We ask at which biaxial strain in the (001) plane the in-plane stress of BaSrZr2O6 (Cmcm) reaches -4.73 GPa, within 0.50 GPa, and answer with PBE calculations in Quantum ESPRESSO. Runs are available at -1.6, -0.8, +0.8 and +1.6 % and at no other setting.

We start at +0.8 % and obtain 2.33 GPa. With the value too high, the study turns to the side that the physics favours, because more stretching needs more tensile stress. It runs -0.8 % and obtains -2.36 GPa.

The linear estimate from the last two runs points to about -1.61 %, so we run at -1.6 %, the closest available setting. It yields -4.70 GPa. This is within the tolerance, so the search ends.